**GaInN2 (P-4m2): determination of the strain along [001] under uniaxial stress required for a specified minimum direct gap**

The task is to find the strain along [001] under uniaxial stress at which the minimum direct gap of GaInN2 (P-4m2) reaches 0.278 eV, to within 0.007 eV. Calculations with PBEsol in Quantum ESPRESSO 7.5 are used to answer it. Runs are limited to 0, +1.5, +3 and +4.5 %, and no intermediate settings are available.

At +4.5 % the result is 0.170 eV.

The initial run was made at a limit of the range, and its value is below the target. With only one side left to explore, the next run is +3 %. The result is 0.225 eV.

The last two runs, joined by a straight line, point to about +1.6 %. The run at +1.5 %, the nearest available, gives 0.274 eV.

The result is within tolerance of the target of 0.278 eV, and the search closes here.